The goal is a transverse strain of 0.355 %, within 0.040 %, for Sc3CoBC3 (Cm), and the setting we vary is the strain along [100] under uniaxial stress. All runs use PBE in VASP 6.6.1. Only the settings -1.5, -0.75, +0.75 and +1.5 % are available for runs, so the search is limited to these.

The search begins at +0.75 %, where the value is −0.175 %. Our current value is too low. Physics points the way here: a crystal that is stretched in one direction usually shrinks across it. Following that, we moved to −1.5 % and obtained 0.382 %. This meets the tolerance, and the search is finished. If we interpolate between the runs, the value would be exactly 0.355 % at roughly −1.391 %.